Tuning the lattice parameter b of TaNb3O8 (C222) through the pressure

Using VASP at the r2SCAN level, I search for the pressure that brings the lattice parameter b of TaNb3O8 (C222) to 8.618 Å, with a tolerance of 0.020 Å. Calculations were feasible at 0, 4, 8 and 16 GPa and at no other setting.

I begin at 4 GPa, where I find 8.717 Å. At this point my result was too high. It is known that pressure usually shortens the lattice parameters, so the next setting I chose was 8 GPa, and it yielded 8.615 Å. This is close enough to 8.618 Å to meet the tolerance, and I stopped there.